So, for PtAs2 (Pa-3), we're looking for the share of Pt replaced by Ni where the lattice parameter a comes out at 5.981 Å, within 0.010 Å. Each run is a PBEsol calculation in VASP. Here the choice is fixed in advance: a run is possible at 0, 25, 50, 75 and 100 % and at no other setting.

At 50 %, the first calculation comes out at 5.856 Å.
The result is too low. To find out which way to go, we need a second point, taken at 25 %, and it comes out at 5.922 Å.
Drawing a straight line through these two points, the target falls at roughly 3 %. We go to 0 %, the closest setting we can use, and get 5.983 Å.
Close enough to 5.981 Å, and the search ends after three runs.

Here are all the runs from above, listed in the order they were done.

| share replaced (%) | a (Å) |
|---|---|
| 50 | 5.856 |
| 25 | 5.922 |
| 0 | 5.983 |